Searching crystals that contain arsenic for a wanted band gap

The goal is to find, among 15 crystals that contain arsenic, one with a band gap of 1.32 eV to within 0.07 eV. We compute the band gap candidate by candidate, using r2SCAN+D3(BJ) in VASP 6.6.1. For the structures, we used ones already relaxed with PBEsol, a separate method from the one used here.

Here is the mean atomic mass of each candidate, which is already known:

```
candidate,structure,mean atomic mass (u)
Al5As3P2,R3m,42
Ga4InAs5,I-4m2,77
Al5As4P,R3m,47
In2AsP,R3m,84
Al2In3SbAs4,Cm,82
AlGaIn2As2P2,C2,67
AlGaIn2Sb3As,Amm2,96
GdAs,rock salt,116
AlGa3In4As4P4,P1,70
Al3AsP2,P3m1,36
AlIn3Sb2As2,Fmm2,96
Ga2In4Sb3As3,Cm,99
Zn2AsI,R3m,83
InAs,wurtzite,95
AlGa4As5,I-4,68
```

Here is what guides the choice: among crystals that contain arsenic, a higher mean atomic mass mostly goes with a smaller band gap, going by earlier results.

1. First up is Al5As4P, at 1.73 eV.
2. The result exceeds the target, and the search turns to a higher mean atomic mass. The choice is AlGaIn2As2P2, at 67 u, which yields 1.36 eV.

So this is the crystal we were looking for.